## Setting the volume per atom of SiSn (Pmma) through the choice of biaxial strain in the (001) plane

We seek the biaxial strain in the (001) plane at which the volume per atom of SiSn (Pmma) reaches 26.712 Å³ within 0.020 Å³, using calculations with GFN1-xTB in tblite 0.8.0. The accessible settings are limited to -2.4, -1.6, -0.8 and 0 %.

A first run at 0 % gives 26.867 Å³. The value so far is too high. Since stretching a crystal usually gives it more volume, the next setting is -1.6 %, which gives 26.597 Å³. A straight line through the last two runs reaches the target at about -0.92 %. The nearest available setting, -0.8 %, gives 26.702 Å³. This meets the target within tolerance, which ends the search.